The pressure at which the lattice thermal conductivity at 300 K of BeSO4 (I-4) reaches 20.1 W/(m K), within 0.4 W/(m K), was determined from PBEsol calculations performed with Quantum ESPRESSO. The search is limited to the values 0, 1.5, 3 and 4.5 GPa, at which calculations can be performed.

The first calculation, performed at 1.5 GPa, yielded 17.8 W/(m K). As the result fell short of the target and one run does not indicate the direction, a second calculation was performed at 3 GPa, yielding 20.1 W/(m K). With this value, the target is reproduced within the tolerance, and the search was terminated.